Selecting one of the crystals of space group Cm that contain phosphorus by its mean nearest-neighbour distance

With GFN1-xTB in tblite, 10 crystals of space group Cm that contain phosphorus are calculated one at a time until a mean nearest-neighbour distance within 0.008 Å of 2.401 Å is found.

The candidates with their known mean atomic mass are as follows.

```
candidate      mean atomic mass (u)
Al3Ga2As3P2                      51
AlGaIn2AsP3                      62
Al2In4SbP5                       66
Ga4SbAs4P                        73
Al2Ga2SbAs2P                     62
Al4GaIn3As2P6                    54
In8SbAsP6                        81
Al3Ga3AsP5                       43
Al2Ga4As3P3                      54
In6SbP5                          80
```

For crystals of space group Cm that contain phosphorus, previous results show that the mean nearest-neighbour distance is mostly larger where the mean atomic mass is higher. The next candidate is chosen with this in mind. The first candidate is Al2In4SbP5, and its mean nearest-neighbour distance comes out at 2.477 Å. This is too high, so a crystal with a lower mean atomic mass is taken next: Al2Ga4As3P3, with 54 u. It gives 2.419 Å. On a linear estimate the target corresponds to a mean atomic mass of about 50 u. Among those left, Al3Ga2As3P2 lies closest with 51 u. Its result is 2.400 Å. This crystal meets the target of 2.401 Å, which concludes the search after three runs.